### Dependence of the work function of NbN (WC type) on thickness of a film with (11-20) faces

For NbN (WC type), the thickness of a film with (11-20) faces is sought that gives a work function of 4.18 eV to within 0.02 eV. Each setting is evaluated with r2SCAN+rVV10 in VASP 6.6.1. The geometries come from an earlier relaxation with PBEsol. Runs can be carried out at 4.4, 5.9, 7.3 and 8.8 Å, and at no other settings.

Starting at 7.3 Å, the calculation returns 4.22 eV. With the result above the target and no direction yet known, a second run at 4.4 Å is needed. It gives 3.92 eV. The runs at 4.4 Å and 7.3 Å fall on either side of the target. A run at 5.9 Å, between them, gives 4.18 eV. This lies within the tolerance, and the search ends.

A complete record of the runs, in the order they were made, is given below.

```
thickness (Å),work function (eV)
7.3,4.22
4.4,3.92
5.9,4.18
```